### Selecting from crystals that contain indium by volume per atom

Question: which of 10 crystals that contain indium has a volume per atom of 17.24 Å³, within 0.50 Å³? The volume per atom is calculated one candidate at a time with PET-OMat-S in UPET.

The table lists the mean atomic mass, known beforehand, for each candidate.

| candidate | mean atomic mass (u) |
|---|---|
| GaInO3 (Cm) | 46.51 |
| Sc3InB (Pm-3m) | 52.10 |
| Li4ZnIn2Co (R3m) | 47.71 |
| Li2In2SeS3 (C2) | 52.33 |
| Li4InGe (P-6m2) | 35.87 |
| Al2In3As3P2 (R3m) | 68.51 |
| Ga5InSb3P3 (Pm) | 76.80 |
| GaIn2P3 (Cmc2_1) | 65.38 |
| AlIn3O6 (R3) | 46.74 |
| Al2InAsP2 (P3m1) | 50.94 |

Among crystals that contain indium, a higher mean atomic mass has mostly gone with a larger volume per atom in earlier results. The search uses this to pick candidates.

The first candidate is Ga5InSb3P3. Its volume per atom comes out as 26.11 Å³.

Above target. Next is Li2In2SeS3, with a lower mean atomic mass of 52.33 u: 24.20 Å³.

To bring the value down, Li4InGe is chosen for its lower mean atomic mass (35.87 u). Result: 17.33 Å³.

This crystal meets the target within the tolerance. The search stops here.